**Finding the share of As replaced by P that gives GaAlAs2 (Pmc2_1) a target lattice parameter c**

Target: a lattice parameter c of 6.5618 Å for GaAlAs2 (Pmc2_1), within 0.0050 Å. I vary the share of As replaced by P and calculate with GFN1-xTB, using tblite. Runs are possible at 0, 25, 50 and 75 % only.

I start at 75 %. It gives 6.5061 Å.

I started at one end of the available settings and the value was too low. Every remaining setting lies on one side. With 25 % the value is 6.5644 Å.

This result is within the tolerance, so no further runs are needed.

Interpolating between runs, I expect exactly 6.5618 Å at about 27.2 %.